# Locating the biaxial strain in the (001) plane at which AlNiCu2 (P2/m) attains a given volume per atom

The aim was to find the biaxial strain in the (001) plane for which AlNiCu2 (P2/m) has a volume per atom of 12.36 Å³, to a tolerance of 0.02 Å³. Calculations were carried out with PBE in VASP 6.6.1. Runs are available at -1, -0.5, 0, +0.5 and +1 % and at no other settings.

An initial calculation at −0.5 % returned 12.11 Å³.

The value obtained so far was too low. Since stretching a crystal usually gives it more volume, the next run used +0.5 %, which gave 12.27 Å³.

The last two results, joined by a straight line, point to about +1.06 %. A calculation at the nearest available setting, +1 %, gave 12.35 Å³.

With this value inside the tolerance, the search was concluded.